Calculations with AM05, run in SIESTA, are made one candidate at a time to find which of 11 crystals that contain silicon reaches an effective hole mass of 1.348 mₑ, within 0.100 mₑ. Before these calculations, all structures were relaxed with PBEsol. The table lists the minimum direct gap of each candidate, taken from earlier calculations.

```
candidate	minimum direct gap (eV)
Si5GeN8 (Pm)	4.13
Si2SnO6 (C2)	3.54
Si9Ge5 (R3m)	0.97
HfSi2GeO8 (Imm2)	2.51
SiSn (R3m)	0.42
TiSiC2 (P3m1)	0.69
Si7Ge5 (Pmm2)	0.47
HfSiO4 (P2)	4.85
Mg2SiGeO6 (Cc)	3.44
ZrSi2O6 (C2)	5.50
Hf3Si3N8 (R3)	2.69
```

Earlier results for crystals that contain silicon show that those with a larger minimum direct gap mostly have a larger effective hole mass. This guides the choice of candidates. We start with Si7Ge5, which gives 0.163 mₑ. The result lies below the target. The next candidate therefore has a larger minimum direct gap: HfSi2GeO8, at 2.51 eV, which gives 1.592 mₑ. Too high. A smaller minimum direct gap should help, so Si9Ge5 (0.97 eV) comes next and yields 0.165 mₑ. No match was found. The expected minimum direct gap lies between 0.97 eV and 2.51 eV, based on the results collected and on the rule that steered the search. None of the candidates not yet tried falls inside this interval. The one that came closest was HfSi2GeO8, with 1.592 mₑ.